Using PET-OMAD-S in UPET, I look for the biaxial strain in the (110) plane at which LiInO (P4/mmm) reaches a minimum optical phonon frequency of 135.6 cm⁻¹, within 0.8 cm⁻¹. Runs are available at 0, +1.5, +3 and +4.5 % and at no other settings.

Starting at 0 %, I get 139.4 cm⁻¹. My first run used the setting at one end of the range, and its result came out too high. That leaves only settings on one side, so I ran +3 % next, which gives 135.5 cm⁻¹. The value is close enough to 135.6 cm⁻¹, so I end the search after two runs.